### Searching crystals of space group Pm for a target formation energy

The formation energy of 10 crystals of space group Pm is not yet known. One with −0.5495 eV/atom, within 0.0300 eV/atom, is wanted. They are calculated one at a time with PBE+D3(BJ) in VASP.

The mean nearest-neighbour distance of each candidate is known from earlier calculations. The table lists it.

```
candidate	mean nearest-neighbour distance (Å)
ZrHfSeS3	2.5596
TiVSe3S	2.4306
Pt2TeSeS2	2.4624
W2Mo2Se3S5	2.4323
TaPtAs2Cl2	2.4865
Sb8Te3Se9	2.7264
TaWTe3Se	2.7073
W3SnSe2S6	2.4489
Pt4Te3Se4S	2.5500
Cd3HgS4	2.5404
```

Among crystals of space group Pm, those with a larger mean nearest-neighbour distance mostly have a higher formation energy. Earlier results show this. The search uses it.

The search starts with W2Mo2Se3S5. The result is −0.8405 eV/atom.

The result is below the target, so a crystal with a larger mean nearest-neighbour distance comes next. This is TaPtAs2Cl2, with 2.4865 Å. Its result is −0.4429 eV/atom.

By a straight line through the last two results, the target lies near a mean nearest-neighbour distance of 2.4720 Å. Pt2TeSeS2 comes closest among the rest (2.4624 Å) and gives −0.3016 eV/atom.

The rule of thumb fails for Pt2TeSeS2, since the result moved away from the target. More than the mean nearest-neighbour distance plays a role. The search goes on. To bring the value down, we picked W3SnSe2S6, with a smaller mean nearest-neighbour distance of 2.4489 Å, and obtained −0.5336 eV/atom.

This is the crystal sought. The search took four runs.